The task is to find the biaxial strain in the (0001) plane at which Sc2GaInO6 (R3) has a volume per atom of 11.23 Å³, to within 0.02 Å³. The calculations use PBEsol in VASP. The calculations can be set up for the following settings and no others: -2.25, -1.5, -0.75 and 0 %.

We start at 0 % and obtain 11.35 Å³. The value so far is too high. Since stretching a crystal usually gives it more volume, the next run uses −0.75 %. It gives 11.27 Å³. Still on the same side of the target, we go on to −1.5 %. This gives 11.18 Å³. Between the neighbouring settings −1.5 % and −0.75 % the result passes the target of 11.23 Å³, yet neither falls within the tolerance. The closer one is −0.75 %, at 11.27 Å³. By linear interpolation the target would be reached at about −1.08 %.

All runs from this section are collected in the following table in the order they were carried out.

| strain (%) | volume per atom (Å³) |
|---|---|
| 0 | 11.35 |
| −0.75 | 11.27 |
| −1.5 | 11.18 |